A mean nearest-neighbour distance of 2.71 Å, within 0.05 Å, is to be found among 16 crystals that contain lanthanum. Calculations with r2SCAN in VASP are carried out for one candidate at a time.

The candidates are listed below together with their mean atomic mass, which is already known.

```
candidate       structure  mean atomic mass (u)
La3Ni2                R-3                 106.8
La3InN              Pm-3m                 109.1
La4SeS3O4              Cm                  66.2
LaGa5Ir            P4/mmm                  97.1
LaTaO4             Cmc2_1                  64.0
LaAuSe2              Pnnm                 123.5
LaIn2                Imma                 122.8
LaYAl2O6             Pmma                  37.8
La2MgSiO6          P4/mmm                  42.6
Li3LaAsP             P3m1                  44.3
La4Mg3InAg8         Pm-3m                 100.4
LaZn            CsCl type                 102.1
LaMgNi4             F-43m                  66.3
LaPdSn       half-Heusler                 121.3
La2AlRuO6            I4/m                  50.2
La4Bi3              I-43d                 168.9
```

Among crystals that contain lanthanum, earlier results indicate that the mean nearest-neighbour distance is mostly larger where the mean atomic mass is higher. The candidates are selected with this in mind. The search begins with La4Bi3, and its mean nearest-neighbour distance is found to be 3.29 Å. The value is too high. The next candidate is therefore LaIn2, whose mean atomic mass is lower, at 122.8 u, and for which 3.10 Å is obtained. Since the value exceeds the target, a candidate with a lower mean atomic mass is chosen, namely La4Mg3InAg8 (100.4 u). The calculation yields 3.11 Å. The result for La4Mg3InAg8 moved away from the target, contrary to the rule of thumb, so the mean atomic mass evidently does not account for everything. The search is continued. Since the value exceeds the target, a candidate with a lower mean atomic mass is chosen, namely LaMgNi4 (66.3 u). The calculation yields 2.62 Å. A crystal with a higher mean atomic mass is needed because the last value is too low. The choice falls on LaGa5Ir (mean atomic mass 97.1 u), which gives 2.72 Å. This crystal meets the target of 2.71 Å within the tolerance and is thus the one that was sought. The search required five runs.